### Searching crystals of space group P1 for a target formation energy

The aim is to find, among 10 crystals of space group P1, a crystal whose formation energy is -2.74 eV/atom within 0.08 eV/atom. Each candidate is calculated in turn with r2SCAN in VASP 6.6.1. The known mean atomic masses of the candidates are listed below.

| candidate | mean atomic mass (u) |
|---|---|
| Cu3AgGe2S6 | 53.01 |
| V4AlGaBi2O16 | 40.60 |
| AlIn5SbAs3P2 | 84.13 |
| TiV7O16 | 27.52 |
| Sn4Se5S3 | 80.49 |
| Zn4AsPH2O10 | 29.41 |
| Na4Mg2SeS3 | 31.57 |
| Zn5CdW2N8 | 57.44 |
| Mg5ZnAl4N8 | 22.60 |
| Cd2Ge2Bi2AsP | 111.74 |

Within crystals of space group P1, mean atomic mass and formation energy mostly rise together in earlier results, with a higher mean atomic mass giving a higher formation energy. This guides which candidate comes next.

Calculated first, V4AlGaBi2O16 gives a formation energy of -2.31 eV/atom. Since the value is too high, TiV7O16 follows, with its lower mean atomic mass of 27.52 u. The result is -2.74 eV/atom. Its result matches the target of -2.74 eV/atom within the tolerance, and the search stops after two runs.